Among 10 crystals that contain iridium, one with an elastic constant C13 of 152.85 GPa within 4.00 GPa is sought. The calculations use PBE in the unnamed plane-wave code, one candidate at a time.

Each candidate's formation energy, taken from earlier calculations, appears in the following table.

| candidate | structure | formation energy (eV/atom) |
|---|---|---|
| Ti2MnIr | P4/mmm | −0.691 |
| Al4CuIr | R-3m | −0.454 |
| Mn6PtIr | P-6m2 | −0.182 |
| FeNi4Ir2Ge | P4/mmm | −0.116 |
| ZrIrP2 | P4/nmm | −0.807 |
| Cs4PtIrF12 | P-3m1 | −2.194 |
| K2IrMoO6 | P4/mmm | −1.511 |
| Co3IrSi4 | R3 | −0.580 |
| TiAlIr2 | P4/mmm | −0.899 |
| TaCo2Ir | P4/mmm | −0.392 |

In earlier results for crystals that contain iridium, formation energy and elastic constant C13 mostly rise together: a higher formation energy goes with a higher elastic constant C13. This guides the choice. The first candidate is Cs4PtIrF12, with an elastic constant C13 of 8.70 GPa. Since the result is too low, Co3IrSi4 is chosen next for its higher formation energy of −0.580 eV/atom, and it gives 155.50 GPa. That matches 152.85 GPa closely enough, so the search stops after two runs.